This search asks which share of Ge replaced by Si gives TiCoGe (P-62m) a density of 6.24 g/cm³, within 0.07 g/cm³. The calculations are done with MACE-MPA-0 in MACE 0.3.16. Runs can be done at 0, 33.3, 66.7 and 100 %, but not at any setting in between or beyond.

A first calculation at 33.3 % yields 6.73 g/cm³.

We are above the target, and with only one run we cannot say which way to go. Trying 0 % gives 7.21 g/cm³.

From a straight line through the two latest results, the target should be reached at about 67 %. Running at 66.7 %, the nearest option, gives 6.26 g/cm³.

That is close enough to the target of 6.24 g/cm³, so the search ends after three runs.